This section looks for the biaxial strain in the (0001) plane that brings the strain normal to the plane of KNbO3 (R3m) to -1.02 % within 0.10 %. Each run is an LAK calculation in VASP 6.6.1. Runs can only be done at the following settings: -2, -1, +1 and +2 %.

We start at -1 % and get 0.61 %.

It helps to remember that a crystal that is stretched in a plane usually gets thinner across it. Our value is too high, so +2 % is the next setting on the right side, and it gives -1.02 %. That is close enough to -1.02 %, and the search ends after two runs.